# Search over biaxial strain in the (001) plane for a target minimum direct gap of Si5GeN8 (Cc)

We look for the biaxial strain in the (001) plane that brings the minimum direct gap of Si5GeN8 (Cc) to 4.04 eV, to within 0.03 eV, with PBEsol calculations run in VASP 6.6.1. No setting other than -1, 0, +1 and +2 % can be run.

Starting point: 0 %, giving 4.23 eV. The value exceeds the target. To find the direction, a second run is made at +2 %. It gives 3.79 eV.

A linear estimate based on the last two runs gives about +0.9 %. The closest setting available is +1 %, with 4.03 eV. That meets the target 4.04 eV within the tolerance. Search complete after three runs.